Search for the strain along [001] under uniaxial stress at which AlGaIn2Sb2As2 (Cm) reaches a target minimum direct gap

The target is a minimum direct gap of 0.744 eV for AlGaIn2Sb2As2 (Cm), with an accepted deviation of 0.007 eV. The required strain along [001] under uniaxial stress is found from a series of HSE06 calculations in VASP 6.6.1. These calculations were performed on structures that had already been relaxed at the r2SCAN level. Runs are restricted to the settings -1.6, -0.8, 0, +0.8 and +1.6 %.

A first calculation at +1.6 % yields 0.572 eV. Because the first run was placed at the end of the available range and its value was too low, the search is restricted to the settings on one side. The next run uses 0 %, and 0.676 eV is obtained. A linear estimate places the target at about -1.05 %. Since -0.8 % is the nearest setting available, the next run is made there, with a result of 0.725 eV. To continue the change that moved the value toward the target, the next run is placed at -1.6 %. The result is 0.742 eV. The target is thereby met within the tolerance, so no further runs are made.